One candidate at a time, G0W0@PBE calculations in VASP 6.6.1 give the band gap of 14 crystals of space group Pmm2, until one reaches 1.251 eV within 0.100 eV. The geometries come from an earlier relaxation with PBEsol.

The table below gives the known mean atomic mass of every candidate.

| candidate | mean atomic mass (u) |
|---|---|
| MgZnO2 | 30 |
| ZrHfSe2O2 | 77 |
| Sc2GaInN4 | 41 |
| HfTi2GeO8 | 40 |
| Al5InP6 | 36 |
| Sc2AlInN4 | 36 |
| AlGaIn2As4 | 78 |
| Al4Sb2AsP | 57 |
| Al5GaAs6 | 55 |
| ZnCdTeSe | 96 |
| Ba2ScNbO6 | 51 |
| BaTi2PbO6 | 54 |
| SrCaAsI | 82 |
| ZrHf2SiO8 | 50 |

Within crystals of space group Pmm2, earlier results link a higher mean atomic mass to a smaller band gap in most cases. This points the search to the next candidate. Starting with Sc2GaInN4, we obtain a band gap of 2.709 eV. The result is above the target. We turn to ZrHfSe2O2, whose mean atomic mass is higher at 77 u, and obtain 1.622 eV. To lower the result, we choose SrCaAsI, whose mean atomic mass of 82 u is higher. The calculation gives 1.664 eV. For SrCaAsI the value went the wrong way, although the rule of thumb suggested otherwise. The mean atomic mass alone does not decide the outcome. Since the value exceeds the target, ZnCdTeSe follows, with a higher mean atomic mass of 96 u. It yields 1.266 eV. That settles the search: this crystal is the one wanted.